For MgO (rock salt), the aim is a shortest interatomic distance of 2.051 Å, within 0.005 Å, by adjusting the pressure. Each run is calculated with r2SCAN in the unnamed plane-wave code. Runs could be performed at -2, -1, 0, 0.9, 2.1, 4.5, 9, 15, 22.5 and 30 GPa and at no other settings.

At 0 GPa, the first run yields 2.102 Å. Since pressure usually brings the atoms closer together and the present value is too high, 4.5 GPa is the natural next setting. It yields 2.084 Å. By a linear estimate from the last two runs, the target lies at about 12.75 GPa. The nearest setting, 15 GPa, yields 2.049 Å. This falls within the tolerance, which concludes the search.